### Solution: choosing among crystals that contain carbon by elastic constant C11

Using PET-OMat-S in UPET, we calculate the elastic constant C11 of 14 crystals that contain carbon one by one until we find an elastic constant C11 of 111.77 GPa within 20.00 GPa. The table below lists the formation energy for each candidate, taken from earlier calculations.

| candidate | structure | formation energy (eV/atom) |
|---|---|---|
| Zr2Ga6C | Fm-3m | 0.1099 |
| LaCeB8C4 | I4/mmm | -0.0090 |
| HfVWC3 | P3m1 | -0.4364 |
| TiSiC2 | R3m | -0.0738 |
| HfTi3C3N | R3m | -1.1358 |
| TiGeSnC | P3m1 | 0.4405 |
| TaWCN | P-6 | -0.3949 |
| Mg2MnNi4RhC2 | I4/mmm | -0.1738 |
| Mn4AlInC2 | P-6m2 | -0.1364 |
| Zr3Hf3C2N2 | R-3 | -1.0969 |
| AlMo3C2 | P6_3/mmc | -0.1107 |
| TaSiC2 | P-6m2 | 0.2891 |
| NbSiC2 | P6_3mc | 0.1451 |
| HfV2CN2 | I4/mmm | -0.9360 |

Earlier results for crystals that contain carbon show that those with a higher formation energy mostly have a lower elastic constant C11. We use this to decide which candidate to try next.

1. We start with AlMo3C2 and obtain 325.57 GPa.
2. That is too high, so the next candidate has a higher formation energy: TiGeSnC, with 0.4405 eV/atom. It gives 101.19 GPa.

This is the crystal that meets the target of 111.77 GPa, so the search is complete.